Crystals of space group P-6m2: identification of a crystal with a specified band gap

Target: a band gap of 4.805 eV within 0.070 eV, among 10 crystals of space group P-6m2. Each candidate was calculated individually with revTPSS using VASP. The structures used in these calculations had previously been relaxed with r2SCAN.

For all candidates, the mean atomic mass is already known and is given in the following table.

| candidate | mean atomic mass (u) |
|---|---|
| Nb2CrN3 | 47 |
| KCaCO3F | 23 |
| Cd2AsCl | 84 |
| RbCa4AsO3 | 41 |
| Mg4As2Se | 47 |
| CsCa4AsO3 | 46 |
| HfCo6Si2Ge4 | 68 |
| KCa4AsO3 | 36 |
| HfWC2 | 97 |
| NaCa4AsO3 | 34 |

Among crystals of space group P-6m2, a higher mean atomic mass has mostly gone with a smaller band gap in earlier results, and the selection was made accordingly. The first candidate is Cd2AsCl, with a band gap of 0.000 eV. This is below the target, so a crystal with a lower mean atomic mass was chosen next: KCaCO3F, whose mean atomic mass is 23 u. It gives 4.833 eV. The result matches the target of 4.805 eV within the tolerance, so this is the crystal sought.